The aim is to determine the share of Ta replaced by Mo for which TaB2 (P6/mmm) attains a volume per atom of 9.04 Å³, within a tolerance of 0.02 Å³. The calculations are carried out in VASP with PBEsol. Calculations are available only at the following settings: 0, 33.3, 66.7 and 100 %.

The initial setting is 33.3 %, and the corresponding result is 8.93 Å³. The value is too low, and one run alone does not indicate how the setting should change. A second calculation at 66.7 % yields 8.80 Å³. Linear estimation from the two latest results suggests a setting of about 5 %. The nearest one available, 0 %, returns 9.05 Å³. The deviation from the target is within the tolerance, and the search stops here.